Our question concerns Sc2AlBiO6 (R3): what biaxial strain in the (0001) plane brings its band gap to 2.864 eV, give or take 0.020 eV? To find out, we run PBE calculations in SIESTA. The crystal structures used here had been relaxed beforehand with PBEsol. The calculations in this exercise can only be run at the following settings: -2, -1, 0, +1 and +2 %.

Our first run is at 0 %, and it comes out at 2.761 eV. The value lies below the target. Since one run does not show the direction, we try -1 % next, which gives 2.856 eV. This lies within the tolerance of the target, so the search ends here.